The goal is a surface energy of 1.02 J/m² for ZnSnN2 (Pca2_1), within 0.01 J/m². We vary the thickness of a film with (100) faces and calculate with PBE in the unnamed code. Calculations are available only at 5.9, 8.9, 11.8 and 14.8 Å.

A first run at 11.8 Å yields 1.11 J/m². This exceeds the target. A single run gives no direction. At 14.8 Å, the result is 1.12 J/m². The result moved away from the target. A run on the other side, at 8.9 Å, yields 1.10 J/m². The last step went the right way but not far enough. The next run, at 5.9 Å, gives 1.02 J/m². It matches the target of 1.02 J/m² within the tolerance. No further runs are needed.